**Finding the biaxial strain in the (010) plane that gives KLaPdO3 (C2/m) a chosen in-plane stress**

We want the biaxial strain in the (010) plane that brings the in-plane stress of KLaPdO3 (C2/m) to -2.51 GPa, to within 0.20 GPa. Calculations with PBE in VASP are used to find it. The available settings are -1.6, -0.8, +0.8 and +1.6 %. Calculations at any other setting cannot be requested.

A first run at +0.8 % yields 1.07 GPa. The next run uses -0.8 %. It was chosen because the value so far is too high and because more stretching needs more tensile stress. The result is -1.18 GPa. A straight line through the last two runs reaches the target at about -1.75 %. The nearest setting available is -1.6 %, which gives -2.45 GPa. That is close enough to -2.51 GPa to fall within the tolerance, and the search stops after three runs.